Of 8 crystals that contain sulfur, one is sought whose maximum atomic spin moment comes to 1.07 μB, within 0.03 μB. Each candidate is calculated in turn with PBEsol in FLEUR. All structures come from an earlier relaxation with PBE+D3(BJ). The density of states near the Fermi level of each candidate is known from earlier calculations and is listed below.

| candidate | structure | DOS within 0.2 eV of the Fermi level (states/eV per atom) |
|---|---|---|
| ReWSeS3 | P3m1 | 0.6 |
| VBiS4 | P-6m2 | 0.7 |
| Re2TeSe2S | P3m1 | 0.7 |
| VWTe2S2 | P-6m2 | 0.4 |
| TiTeS | P-6m2 | 0.8 |
| ZrReS4 | P-6m2 | 0.6 |
| VSnSeS3 | P3m1 | 0.3 |
| Re2TeS3 | P3m1 | 0.8 |

For crystals that contain sulfur, earlier results link a higher density of states near the Fermi level to a smaller maximum atomic spin moment in most cases. The choice of the next candidate follows this trend.

First comes ZrReS4. Its maximum atomic spin moment is 0.00 μB. This is too low, so the next candidate has a lower density of states near the Fermi level: VSnSeS3, at 0.3 states/eV per atom. It gives 1.08 μB. This crystal meets the target of 1.07 μB within the tolerance and is the one that was looked for.